Finding the share of S replaced by Te at which CdHgSeS (R3m) reaches a target lattice parameter c

The question is at which share of S replaced by Te the lattice parameter c of CdHgSeS (R3m) reaches 21.6048 Å, within 0.0400 Å. This can be answered with calculations using Stillinger-Weber in LAMMPS. Runs can be set up at 0, 25, 50, 75 and 100 %, but not at any setting other than these.

The first run, at 25 %, gives 20.9230 Å. Too low so far. To see which way the value moves, a second run at 75 % is needed, and it gives 21.3668 Å. The result moved toward the target but did not reach it. A run further along, at 100 %, gives 21.6257 Å. That is within tolerance of the target, so the search stops here.